### A wanted maximum zone-centre phonon frequency without LO shift for Sb2Te3 (single layer), reached by changing the biaxial strain in its plane

The maximum zone-centre phonon frequency without LO shift of Sb2Te3 (single layer) should reach 173.65 cm⁻¹ within 1.00 cm⁻¹. The biaxial strain in its plane is varied to find the point. Method: PET-OMat-S, program: UPET. The choice is limited to -2, -1, 0, +1 and +2 %. Runs at other settings are not possible.

The search starts at 0 %, which gives 168.47 cm⁻¹.

Below target. With one point the trend is unknown, so −2 % is tried next. Result: 179.37 cm⁻¹.

By a straight line through the last two results, the target lies near −1.0 %. −1 % is the closest setting available. It yields 174.23 cm⁻¹.

Target met: −1 % gives 174.23 cm⁻¹. Runs made: three runs.